We look among 13 crystals of space group P6_3/mmc for one whose elastic constant C11 is 186.0 GPa, to within 10.0 GPa. Each candidate is calculated separately with r2SCAN in the unnamed plane-wave code.

For every candidate, the volume per atom is available from earlier calculations. They are listed below.

```
candidate	volume per atom (Å³)
Ti3SiC2	12.01
Zr2InC	18.41
Zr2HfC	18.50
Ga2CS	13.11
LiNbBr3	32.96
Au	17.55
Hf2SN2	14.20
BaTaS3	23.67
ScZn4InO7	12.32
Ti3AlC2	12.67
Ti2InGe	19.40
Zr2RuSi	18.93
NaIn2	26.40
```

Earlier results on crystals of space group P6_3/mmc link the two properties. Where the volume per atom is larger, the elastic constant C11 is mostly lower, and this guides which candidate to try.

The first crystal calculated is Hf2SN2. Result: 298.7 GPa. Too high. So next a crystal with a larger volume per atom: Ti2InGe, whose volume per atom is 19.40 Å³. It gives 132.8 GPa. A linear estimate puts the required volume per atom at about 17.73 Å³. Among the remaining crystals Au, at 17.55 Å³, is nearest. Its result is 190.5 GPa. This is the crystal that was sought, with a value matching 186.0 GPa.